Target: density of Al2Ga3InN6 (Cm) at 5.497 g/cm³ ± 0.004 g/cm³. Variable: strain along [010] under uniaxial stress. Method PBEsol, program VASP 6.6.1. Runs are available only at -1, 0, +1 and +2 %.

First run at 0 % gives 5.470 g/cm³. The result is too low, and stretching a crystal usually lowers its density. That points to -1 %, which was run next and gives 5.498 g/cm³. That meets the tolerance. No further runs needed.